What biaxial strain in the (001) plane gives TiNbCN (Cm) the density we want?

At which biaxial strain in the (001) plane does the density of TiNbCN (Cm) reach 6.92 g/cm³, give or take 0.01 g/cm³? Calculations with PBEsol in VASP can answer that. The possible settings are -1.5, -0.75, 0, +0.75 and +1.5 %. Runs at other values are not an option.

The search opens at −0.75 %, with a result of 6.86 g/cm³. With the current value too low, we can use a simple physical fact. Stretching a crystal usually lowers its density. Following this, the search moves to −1.5 % and obtains 6.92 g/cm³. This is close enough to the target of 6.92 g/cm³, and the search stops.